## Selecting from crystals that contain phosphorus by band gap

Problem: which of 11 crystals that contain phosphorus has a band gap of 2.00 eV, within 0.06 eV? We calculate the band gap one candidate at a time, with LDA in SIESTA. Before these calculations, all structures had been relaxed with r2SCAN. The following table lists the mean atomic mass of each candidate, which is known beforehand.

```json
[
  {"candidate": "GaBP2", "structure": "P-3m1", "mean atomic mass (u)": 36},
  {"candidate": "Al6As5P", "structure": "P3m1", "mean atomic mass (u)": 47},
  {"candidate": "Al2GaP3", "structure": "P3m1", "mean atomic mass (u)": 36},
  {"candidate": "In4SbP3", "structure": "P-43m", "mean atomic mass (u)": 84},
  {"candidate": "Ga5InP6", "structure": "P3m1", "mean atomic mass (u)": 54},
  {"candidate": "Al3In3PN5", "structure": "P3m1", "mean atomic mass (u)": 44},
  {"candidate": "Si2PN3", "structure": "P2_1", "mean atomic mass (u)": 22},
  {"candidate": "Ga6AsP5", "structure": "P3m1", "mean atomic mass (u)": 54},
  {"candidate": "Ta3Nb2VAs3P3", "structure": "C2", "mean atomic mass (u)": 91},
  {"candidate": "AlIn3Sb2P2", "structure": "Amm2", "mean atomic mass (u)": 85},
  {"candidate": "InP", "structure": "zinc blende", "mean atomic mass (u)": 73}
]
```

Among crystals that contain phosphorus, a higher mean atomic mass mostly goes with a smaller band gap. This is known from earlier results. It helps us choose the next candidate. A first calculation for Al2GaP3 yields a band gap of 1.43 eV. Too low. Next comes Si2PN3, with a lower mean atomic mass of 22 u. It yields 1.97 eV. This is within the tolerance. So this crystal is the one we were looking for.